Tuning the density of Ni4Si3Ge (Pm) by share of Ni replaced by Co

The workflow varies the share of Ni replaced by Co for Ni4Si3Ge (Pm). It stops when the calculated density is within 0.010 g/cm³ of 6.729 g/cm³. All runs use PET-OMat-S in UPET. Runs are possible only at the following settings: 0, 25, 50, 75 and 100 %.

A first calculation is made at 0 %. It returns 6.507 g/cm³. An extreme setting was used first. Its result is too low. This leaves the settings on one side only. The workflow selects 50 % from them and obtains 6.610 g/cm³. The last step fell short. The search continues past it, at 75 %. The calculation gives 6.662 g/cm³. The last step went in the right direction but not far enough. The next run goes further, to 100 %. It gives 6.725 g/cm³. This value lies within the tolerance. The search is complete after four runs.